Which of the 12 crystals that contain carbon has a mean nearest-neighbour distance of 2.2123 Å, within 0.0300 Å, is found by calculating candidates in turn with r2SCAN in VASP. Known in advance for every candidate: the mean atomic mass.

```
candidate         mean atomic mass (u)
TiWSi2C4 (P3m1)                     42
Hf6Al2CN (C2/m)                    115
Si6GeSn2C3 (Cm)                     43
AlFe3C (Pm-3m)                      41
Cd2HgC3N6 (C2/m)                    45
Ta3NbCN3 (Cm)                       86
Hf3CN2 (P2/m)                       96
Nb6B3C (Amm2)                       60
CaCO3 (Ama2)                        20
MgGeSeC (Pmm2)                      47
Si5GeC6 (P3m1)                      24
WGeC2 (P3m1)                        70
```

Among crystals that contain carbon, a higher mean atomic mass has mostly gone with a larger mean nearest-neighbour distance in earlier results. The search uses this as a guide. The search begins with AlFe3C, which gives 2.0538 Å. Since the value is below the target, we move to a higher mean atomic mass and take Nb6B3C, whose mean atomic mass is 60 u. The result is 2.1974 Å. The result is within the tolerance, so this is the crystal that was looked for.